The density of states near the Fermi level of films that contain titanium: locating a target value

Calculations with PBE in Quantum ESPRESSO 7.5 are used to search 11 films that contain titanium for one with a density of states near the Fermi level of 0.93 states/eV per atom, within 0.03 states/eV per atom. Only one candidate is calculated at a time. For each candidate, the mean nearest-neighbour distance has been calculated previously. These values are collected in the table.

<table>
<tr><th>candidate</th><th>crystal structure</th><th>film</th><th>mean nearest-neighbour distance (Å)</th></tr>
<tr><td>Zr2TiNbN4(010)</td><td>C2/m</td><td>6.3 Å</td><td>2.0680</td></tr>
<tr><td>Ti2PBr(11-20)</td><td>P-6m2</td><td>6.7 Å</td><td>2.4455</td></tr>
<tr><td>TiTa2W3(100)</td><td>P2/m</td><td>8.4 Å</td><td>2.6481</td></tr>
<tr><td>Ti5C2N3(100)</td><td>C2/m</td><td>13.1 Å</td><td>2.0468</td></tr>
<tr><td>TiPdGe(10-10)</td><td>P-62m</td><td>3.8 Å</td><td>2.5740</td></tr>
<tr><td>Zr3Ti2C5(010)</td><td>C2/m</td><td>6.9 Å</td><td>2.2131</td></tr>
<tr><td>Ti2PN(11-20)</td><td>R-3m</td><td>4.8 Å</td><td>2.1921</td></tr>
<tr><td>Ti3Ta(10-10)</td><td>–</td><td>11 Å, Ta at the surface</td><td>2.6253</td></tr>
<tr><td>TiCoCu2(110)</td><td>Pmmm</td><td>6.5 Å</td><td>2.4154</td></tr>
<tr><td>Ti5Al3Ge2(110)</td><td>–</td><td>10 Å, Ge at the surface</td><td>2.8038</td></tr>
<tr><td>TiNb2C3(010)</td><td>Immm</td><td>4.4 Å</td><td>2.1264</td></tr>
</table>

Among films that contain titanium, a larger mean nearest-neighbour distance has mostly been found to go with a higher density of states near the Fermi level. The choice of candidates is guided accordingly. For TiNb2C3(010), taken first, the density of states near the Fermi level comes out as 0.43 states/eV per atom. The value lies below the target. A candidate with a larger mean nearest-neighbour distance is therefore needed, and Ti2PBr(11-20), with 2.4455 Å, is calculated, giving 0.87 states/eV per atom. A value below the target calls for a crystal with a larger mean nearest-neighbour distance. The choice falls on TiPdGe(10-10) (2.5740 Å), which yields 1.31 states/eV per atom. On the basis of the results obtained and the rule used to guide the search, the required crystal is expected to have a mean nearest-neighbour distance between 2.4455 Å and 2.5740 Å. None of the candidates not yet calculated falls within this interval. The closest value found is that of Ti2PBr(11-20), 0.87 states/eV per atom, and the search is therefore ended after three runs.